**A search among crystals of space group R3m for a chosen effective hole mass**

Among 11 crystals of space group R3m, one was sought whose effective hole mass came to 0.671 mₑ, to within 0.030 mₑ. The candidates were calculated one by one with r2SCAN, using GPAW 26.7.0. The table below lists the minimum direct gap of the candidates, taken from earlier calculations.

```
candidate       minimum direct gap (eV)
NaBrO3                            3.784
VCu3SeS3                          1.464
Cs3RbLi2In2I12                    1.453
TlGeI3                            1.090
YTaNi2Sn2                         0.968
ZnBeSe2                           2.922
RbGeI3                            1.041
NaAsCO                            3.413
CdPbTe2                           1.663
SiGe3                             0.680
AlGa3AsP3                         1.685
```

Among crystals of space group R3m, a larger minimum direct gap had mostly gone with a larger effective hole mass in earlier results. The choice of candidates followed this trend.

1. A first calculation, for NaAsCO, gave an effective hole mass of 1.499 mₑ.
2. This was too high, so a crystal with a smaller minimum direct gap was taken next: VCu3SeS3, whose minimum direct gap was 1.464 eV. It gave 0.691 mₑ.

This crystal matched the target, and the search was complete after two runs.